**Search among crystals that contain scandium for a target band gap**

Among 13 crystals that contain scandium, a band gap of 2.995 eV (tolerance 0.100 eV) is sought. Each candidate is calculated in turn with revPBE using GPAW 26.7.0. All calculations start from structures previously relaxed with PBEsol. The following table gives the known mean atomic mass of every candidate.

| candidate | mean atomic mass (u) |
|---|---|
| Sc2Al4GaInO12 (P1) | 28.72 |
| BaSc2SnO6 (R32) | 44.19 |
| BaSc2HfO6 (R32) | 50.17 |
| ScAl2GaO6 (Cm) | 26.46 |
| Sc2BiP (R-3m) | 82.47 |
| LaScTaNbO8 (I-4) | 48.81 |
| ScIn3N4 (Pm) | 55.68 |
| YScInN3 (P-3m1) | 48.45 |
| Sc2AlBiO6 (P-6m2) | 42.19 |
| MgSc2Ga2 (P4/mbm) | 50.73 |
| ScV3As5 (P-62m) | 63.60 |
| KScTi2O6 (Pmm2) | 27.58 |
| ScAl2InN4 (Pm) | 33.72 |

In earlier results for crystals that contain scandium, the band gap is mostly smaller when the mean atomic mass is higher. This is used to choose the next candidate.

The search starts with MgSc2Ga2, which gives 0.000 eV.

To bring the value up, KScTi2O6 is taken next, with a lower mean atomic mass of 27.58 u. It gives 3.045 eV.

This crystal meets the criterion, so no further candidates are checked.